## Screening crystals that contain germanium by effective electron mass

Which of the 17 crystals that contain germanium reaches an effective electron mass of 0.20 mₑ, within 0.03 mₑ, follows from calculations with r2SCAN in the unnamed code, run for one candidate at a time.

Earlier calculations give the band gap of each candidate, as the following table lists.

| candidate | band gap (eV) |
|---|---|
| Al4Ga4Si3GeO20 (P1) | 4.47 |
| HfGe3O8 (P-42m) | 2.48 |
| ZnBeGe2N4 (I-4) | 2.91 |
| ZnGeP2 (P-4m2) | 0.45 |
| MgZnGe4O10 (Amm2) | 2.63 |
| K2GeSnSb2 (P3m1) | 0.30 |
| Lu4GeSnTe2 (I-4) | 0.52 |
| Ge2As2O (Cmc2_1) | 1.06 |
| ZrSi3Ge2O12 (P1) | 5.13 |
| GeSn3O8 (P312) | 2.85 |
| Si2Ge2Sn (Cm) | 0.47 |
| Sr4GeSnO8 (C2/m) | 3.53 |
| AlGa3GeSb2Te (Cm) | 0.59 |
| HfGeO4 (P6_3mc) | 5.19 |
| MgGe2O5 (Cmcm) | 3.25 |
| HfSiGe4Sn2O16 (P1) | 3.74 |
| Ti2ZnGeO6 (R3) | 1.63 |

Earlier results for crystals that contain germanium show that those with a larger band gap mostly have a larger effective electron mass. This guides the choice of candidates.

HfGe3O8 comes first and gives 0.31 mₑ.

Too high. A candidate with a smaller band gap follows, namely Ti2ZnGeO6 at 1.63 eV, and yields 2.04 mₑ.

Contrary to the rule of thumb, the value for Ti2ZnGeO6 lies further from the target, so other factors besides the band gap play a part. Since the value lies above the target, the search picks K2GeSnSb2, whose band gap of 0.30 eV is smaller. It gives 0.19 mₑ.

This crystal is the one the search looks for, so the search stops here.